This section determines which share of Ge replaced by Sn brings the formation energy of Si5Ge3 (Amm2) to 0.066 eV/atom within 0.006 eV/atom, using LDA in CP2K. Calculations are available only at 0, 33.3, 66.7 and 100 %.

The first run, at 0 %, gives 0.014 eV/atom. A value that is too low at the extreme setting of the range leaves only one direction open. The search continued with 33.3 % and obtained 0.069 eV/atom. This lies within the tolerance, and the search ends after two runs. The runs, interpolated, suggest that exactly 0.066 eV/atom corresponds to about 31.5 %.